My goal was a volume per atom of 16.35 Å³ for PbF2 (Pnma), within 0.03 Å³, by adjusting the biaxial strain in the (001) plane. I did the calculations in VASP at the PBEsol level. Any run I do has to be at one of 0, +1.2, +2.4 and +3.6 %, as no other settings are possible.

My first run, at 0 %, gave 15.71 Å³. The value so far was too low. Since stretching a crystal usually gives it more volume, I knew which side to go to, and the next run at +2.4 % gave 16.14 Å³.

The last two runs, joined by a straight line, point to about +3.6 %. I went with +3.6 %, the closest I could do, which gave 16.35 Å³. This is close enough to 16.35 Å³, and the search ended with that run.

I have put all of these runs in a table below, in the order they were done.

```
strain (%),volume per atom (Å³)
0,15.71
2.4,16.14
3.6,16.35
```